For Ni3Ge (Cu3Au type), I searched for the pressure that brings the density to 9.1 g/cm³ ± 0.1 g/cm³. All runs used SevenNet-0 in SevenNet. I can only run calculations at the following settings: 0, 4, 8 and 12 GPa.

The first run, at 12 GPa, gave 9.7 g/cm³. At this point the result is too high. I know that pressure raises the density, so the next setting to try is 8 GPa. It gave 9.5 g/cm³. The linear estimate from the two latest runs is 0.0 GPa. Taking the nearest setting, 0 GPa, I obtained 9.1 g/cm³. The result lies within the tolerance of the target, so no further runs are needed.